We search for the biaxial strain in the (001) plane that brings the minimum direct gap of SiGe2SnO8 (Cmm2) to 3.21 eV ± 0.02 eV, using HSE06@PBE in GPAW 26.7.0. Before these calculations, the structures were relaxed with PBE. No settings other than -2, -1, 0, +1 and +2 % can be run.

A first calculation at −1 % returns 3.32 eV. This is too high, and one run does not show which way to go. A second run at −2 % gives 3.45 eV.

A straight line through the last two results puts the target near −0.2 %. We run the nearest available setting, 0 %, and get 3.20 eV. With the result this close to 3.21 eV, within the tolerance, no further runs are needed. The search took three runs.